There are 8 crystals that contain tin to choose from, and the aim is an elastic constant C13 of 56 GPa, within 3 GPa. Each candidate's elastic constant C13 is computed separately at the PBEsol level in Quantum ESPRESSO 7.5.

Earlier calculations give the volume per atom of each candidate, as listed in the table below.

```
candidate           volume per atom (Å³)
Si5Sn (I-4m2)                     22.096
Ba2ZrSnO6 (P4/mmm)                14.364
GeSnO4 (I-4m2)                    12.160
GeSn3O8 (R-3)                     10.533
Cd3SnSe4 (P4/mmm)                 23.214
Si7Sn (P-4m2)                     21.556
SiSn (R-3m)                       26.593
ZrSi2SnO8 (I-4m2)                 10.807
```

Earlier results for crystals that contain tin show that those with a larger volume per atom mostly have a lower elastic constant C13, and this guides the choice of candidate.

For SiSn, the first crystal calculated, the elastic constant C13 is 41 GPa.

This is too low, so a crystal with a smaller volume per atom is taken next: Cd3SnSe4, whose volume per atom is 23.214 Å³. It gives 38 GPa.

Against expectation, Cd3SnSe4 lies further from the target than before, which shows that the volume per atom alone does not decide the outcome. We proceed with the search. To raise the result, a candidate with a smaller volume per atom is needed, and Si5Sn (22.096 Å³) is calculated next, giving 56 GPa.

This is the crystal that was sought, and the search ends after three runs.